Calculations with r2SCAN in VASP 6.6.1 are used to determine the thickness of a film with (0001) faces at which Lu (hcp) has a density of states near the Fermi level of 2.284 states/eV per atom, within 0.020 states/eV per atom. For the relaxation of the structures, which was done first, PBE was used. Calculations are available only at 5.5, 10.9, 16.4 and 21.9 Å, so the question can be answered only for these settings.

Starting at 21.9 Å, the calculation returns 1.973 states/eV per atom. Because the opening run at the extreme end of the range already produced a value below the target, the search could move in one direction only. At 16.4 Å the result was 2.095 states/eV per atom. The direction of the last step was correct, but the target was not reached. Continuing to 10.9 Å gives 2.280 states/eV per atom. The result is close enough to the target value of 2.284 states/eV per atom, so the search ends after three runs.

All calculations made in the course of the search appear in the following table, in chronological order.

```
thickness (Å)  DOS within 0.2 eV of the Fermi level (states/eV per atom)
21.9                                                               1.973
16.4                                                               2.095
10.9                                                               2.280
```